## Matching a wanted band gap within a set of crystals that contain arsenic

We look for a band gap of 0.56 eV, within 0.04 eV, among 10 crystals that contain arsenic. Each candidate is calculated separately. The method is PBEsol+SOC, the program GPAW. The crystal structures were relaxed beforehand with r2SCAN. We start from the mean atomic mass, which is known for all candidates:

```
candidate       structure  mean atomic mass (u)
Nb2WMoAs4            Pmm2                    96
GaBAs2                R3m                    58
Al5Ga3In4As6P6         P1                    60
Al6GaSbAs6             Cm                    57
AlGa2SbAs2           P3m1                    73
Ga2BSbAs2            P3m1                    70
NaMgAs             P4/nmm                    41
Al8As5P3             Amm2                    43
TaNb2MoAs4           Pmm2                    95
Al3B5As8               Cm                    46
```

Among crystals that contain arsenic, a higher mean atomic mass mostly goes with a smaller band gap. Earlier results show this. It guides our choice. We begin with NaMgAs and obtain 0.91 eV. This lies above the target. So we move to a higher mean atomic mass. Al6GaSbAs6 has 57 u and gives 0.95 eV. The result for Al6GaSbAs6 moved away from the target, against the rule of thumb. So the mean atomic mass is not all that counts. We continue the search. Being too high, the value calls for a higher mean atomic mass. For AlGa2SbAs2, with 73 u, the result is 0.00 eV. The straight line through the last two results reaches the target at a mean atomic mass of about 64 u, and Al5Ga3In4As6P6 (60 u) is closest among those left. It gives 0.61 eV. This is too high. So we pick a crystal with a higher mean atomic mass: Ga2BSbAs2, with 70 u. It gives 0.57 eV. This is the crystal we want. It took five runs to find it.